## Adjusting pressure to reach a target band gap in ScAl2Ga3N6 (P3m1)

Target for this search: a band gap of 3.576 eV for ScAl2Ga3N6 (P3m1), within 0.010 eV, set by choosing the pressure. The runs are done with HSE03 in VASP. All structures come from an earlier relaxation with PBE. The available settings are 0, 2, 4 and 8 GPa, and runs at settings in between are not possible.

The first run, at 0 GPa, gives 3.484 eV.

Too low at the extreme setting means the remaining settings are all on one side. The next run uses 2 GPa and returns 3.570 eV. That is close enough to 3.576 eV, and the search stops after two runs.